For CdSe (zinc blende), we look for the biaxial strain in the (001) plane that brings the mean nearest-neighbour distance to 2.6449 Å, to within 0.0008 Å, using PBEsol calculations in Quantum ESPRESSO 7.5. The available settings are limited to -1.6, -0.8, 0, +0.8 and +1.6 %.

The search opens with a run at 0 %. The result is 2.6369 Å.

The value so far is too low. Since stretching a crystal usually moves its atoms apart, the next run uses +1.6 %, which gives 2.6447 Å.

This is close enough to 2.6449 Å, and the search ends.